At which strain along [110] under uniaxial stress does CdSe (zinc blende) have a volume per atom of 27.729 Å³? A deviation of up to 0.020 Å³ is accepted. The search uses LDA calculations run in CP2K 2026.2. Only the settings -3, -1.5, 0, +1.5 and +3 % are available for runs.

The search starts at 0 %. The result is 27.535 Å³. Status: the value is too low. Known relation: stretching a crystal usually gives it more volume. Next setting: +3 %. Result: 27.737 Å³.

This lies within the tolerance. The search ends after two runs. An exact 27.729 Å³ would follow at roughly +2.88 %, by interpolation between runs.